For BeGeS3 (R3m), the question is which biaxial strain in the (0001) plane brings the mean nearest-neighbour distance to 2.228 Å, within 0.002 Å. This is answered by calculations with PBE+D3(BJ) in VASP 6.6.1. Runs are limited to -2.4, -1.6, -0.8 and 0 %, and no intermediate settings are available.

At −1.6 %, the starting point, the result is 2.217 Å. Physically, stretching a crystal usually moves its atoms apart. As the value so far is too low, the next run was made with −0.8 %, which yields 2.229 Å. The deviation from the target is now within the tolerance. In all, two runs were made. An interpolation between the runs places the exact value of 2.228 Å at about −0.867 %.